## Finding the biaxial strain in the (0001) plane that gives PbSb2O6 (P-31m) a chosen mean nearest-neighbour distance

We want the mean nearest-neighbour distance of PbSb2O6 (P-31m) at 2.0633 Å, within 0.0010 Å. Calculations with PBEsol in VASP tell us which biaxial strain in the (0001) plane achieves this. Here the calculation accepts only a few settings, namely -1, 0, +1 and +2 %.

We begin at 0 %, which gives 2.0702 Å. So far the result is too high. We know that stretching a crystal usually moves its atoms apart. This points us to -1 %, and the run there gives 2.0629 Å. With this value inside the tolerance, the search is complete after two runs.